# The biaxial strain in the (110) plane needed for a chosen mean nearest-neighbour distance in TiN (rock salt)

The question is at which biaxial strain in the (110) plane the mean nearest-neighbour distance of TiN (rock salt) reaches 2.1280 Å, within 0.0007 Å. We answer it with MEAM calculations in LAMMPS 22 Jul 2025. Only -0.5, 0, +0.5 and +1 % are possible settings for a run here.

The first run, at 0 %, gives 2.1260 Å.

The value so far is too low. Since stretching a crystal usually moves its atoms apart, the next setting to try is +1 %, and it gives 2.1300 Å.

The linear estimate from the last two runs is about +0.50 %. The nearest setting we can use is +0.5 %: 2.1279 Å.

This is close enough to 2.1280 Å, within the tolerance. The search ends after three runs.